Question: at which biaxial strain in the (0001) plane does the density of WN (WC type) reach 15.45 g/cm³, within 0.03 g/cm³? Calculations with PBE in CP2K 2026.2 are used to answer it. The available settings are restricted to 0, +1, +2 and +3 %.

Run 1 is made at 0 %. Result: 16.02 g/cm³.

+1 % is chosen next because the value so far is too high and stretching a crystal usually lowers its density. It gives 15.82 g/cm³.

A straight line through the two latest results gives about +2.9 %. The nearest setting that can be used is +3 %. It gives 15.44 g/cm³.

With this result inside the tolerance of the target, the search is complete.